Among 11 films that contain selenium, which one reaches an ionisation energy of 5.94 eV, within 0.08 eV? Candidates are calculated one by one with r2SCAN in GPAW.

For each candidate, the band gap is available from earlier calculations:

```
candidate        crystal structure    film  band gap (eV)
CdPbTeSe(11-20)                R3m   8.5 Å           1.31
Zn3Se2S(100)                Cmc2_1  11.7 Å           2.65
Pb4TeSeS2(100)                C2/m  21.1 Å           0.89
Sn3Te2Se(11-20)              P-3m1   4.4 Å           1.22
Bi2SeO2(101)                I4/mmm  11.1 Å           1.79
Zn4SeS3(11-20)                P3m1   3.8 Å           3.55
LiGaSe2(110)                 I-42d  10.4 Å           2.81
CdSe(110)              zinc blende  10.9 Å           1.62
SnSe(001)                rock salt  15.0 Å           0.22
Zn3TeSeS(100)                 Imm2   8.1 Å           2.02
CuBiSeO(100)                P4/nmm   9.7 Å           0.18
```

Going by earlier results for films that contain selenium, those with a larger band gap mostly have a higher ionisation energy. This guides which one to try. Starting with Zn4SeS3(11-20), the result is 6.47 eV. To bring the value down, LiGaSe2(110) is next, as its band gap is smaller (2.81 eV). The result is 6.27 eV. Drawing a straight line through the last two points, the target sits near a band gap of 1.59 eV. The closest remaining candidate is CdSe(110) at 1.62 eV, which gives 5.94 eV. It falls within the tolerance, so the crystal has been found.